We look for the biaxial strain in the (001) plane that brings the volume per atom of SiGe2 (I4_1/amd) to 21.92 Å³ (tolerance 0.03 Å³), calculating with PET-OMAD-S in UPET. Calculations can be done at 0, +1, +2 and +3 % and at no other setting.

We start at 0 % and get 21.69 Å³. The value so far is too low. Since stretching a crystal usually gives it more volume, the next setting to try is +1 %. It gives 21.93 Å³. That is within the tolerance, so the search stops here. An interpolation between the runs suggests that 21.92 Å³ is hit exactly at about +0.96 %.